**BaTiO3 (R3m): finding the biaxial strain in the (0001) plane that gives a chosen band gap**

Which biaxial strain in the (0001) plane puts the band gap of BaTiO3 (R3m) at 2.66 eV, within 0.01 eV? Calculations with PBE in Quantum ESPRESSO settle it. Runs are only available at -1.6, -0.8, 0, +0.8 and +1.6 %.

Starting at 0 %: 2.62 eV.

That is too low, and one run doesn't tell which way to go, so I tried +0.8 %: 2.66 eV.

Close enough to 2.66 eV, so that ends the search after two runs.